Among 12 crystals that contain selenium, we look for one whose band gap is 0.38 eV, give or take 0.06 eV, using LDA in Quantum ESPRESSO 7.5 to calculate one candidate after another. Before these calculations, the crystal structures were relaxed with PBEsol. We already have the mean atomic mass of each crystal, as listed here.

```
candidate        structure  mean atomic mass (u)
CdSe              wurtzite                  95.7
MgZnCd2Se2S2          P3m1                  67.1
Pb2SeS               P-4m2                 131.4
ZrSe2             P4_2/nmc                  83.1
Ti3SiSe8              C2/m                  67.0
PbSeO3              P2_1/m                  66.8
Te3Se5               Pm-3m                  97.2
BaNiSe3           P6_3/mmc                  86.6
Y4TeSeO4              Cmmm                  62.6
GeSb2Te2Se2           R-3m                 104.2
HfFeSe        half-Heusler                 104.4
LiYSe2                R-3m                  63.4
```

Earlier results for crystals that contain selenium show that those with a higher mean atomic mass mostly have a smaller band gap. This guides the choice of the next candidate.

1. The search starts with Te3Se5, whose band gap turns out to be 0.00 eV.
2. The result lies below the target. We move to a crystal with a lower mean atomic mass, BaNiSe3 (86.6 u), and get 0.00 eV.
3. That is too low, so the next candidate should have a lower mean atomic mass: ZrSe2, at 83.1 u. It gives 0.34 eV.

After three runs, ZrSe2 delivers 0.34 eV, which meets the target of 0.38 eV.